## Worked solution: matching the transverse strain of FeNiB2 (Pmc2_1) by choice of strain along [010] under uniaxial stress

Question: for which strain along [010] under uniaxial stress is the transverse strain of FeNiB2 (Pmc2_1) equal to 0.547 %, within 0.050 %? I settle it with calculations at the PET-OMat-S level in UPET. For the calculations, I am limited to -1.6, -0.8, +0.8 and +1.6 %.

At -0.8 % I obtain 0.272 %.

The result is too low. I know that a crystal that is stretched in one direction usually shrinks across it, so the next setting is -1.6 %. It gives 0.547 %.

With this I have met the target of 0.547 % after two runs.